The aim was a band gap of 1.52 eV for SiGeSn2O8 (Cmmm), within 0.01 eV, by varying the strain along [010] under uniaxial stress. Calculations used PBEsol in GPAW 26.7.0. Only -3, -2, -1 and 0 % are available as settings for the runs.

A first calculation at 0 % yields 1.41 eV. An extreme setting was tried first. It gave a value that was too low, which left settings on one side only. The second run, with -1 %, gave 1.46 eV. A straight line through the last two runs reaches the target at about -2.2 %. The nearest available setting is -2 %, which gives 1.52 eV. The search ends at -2 %, which gives 1.52 eV. This took three runs.

The following table gives every run, in the order in which it was carried out.

| strain (%) | band gap (eV) |
|---|---|
| 0 | 1.41 |
| -1 | 1.46 |
| -2 | 1.52 |